The aim is to find the pressure at which CoPtO2 (R-3m) has a basal-plane product of resistivity and mean free path of 14.751 ×10⁻¹⁶ Ω m² (within 0.009 ×10⁻¹⁶ Ω m²), using r2SCAN calculations carried out with the unnamed code. Runs are restricted to 0, 1.5, 3 and 4.5 GPa.

The search begins at 0 GPa, where the result is 14.871 ×10⁻¹⁶ Ω m².

At the outermost setting the value already exceeded the target, which leaves settings on one side only. Of these, 1.5 GPa is run next, with a result of 14.809 ×10⁻¹⁶ Ω m².

From a straight line through the two most recent results, the target should be met at roughly 2.9 GPa. At 3 GPa, the nearest available setting, the result is 14.749 ×10⁻¹⁶ Ω m².

Since this is within the tolerance, no further runs are needed, and the search is complete after three runs.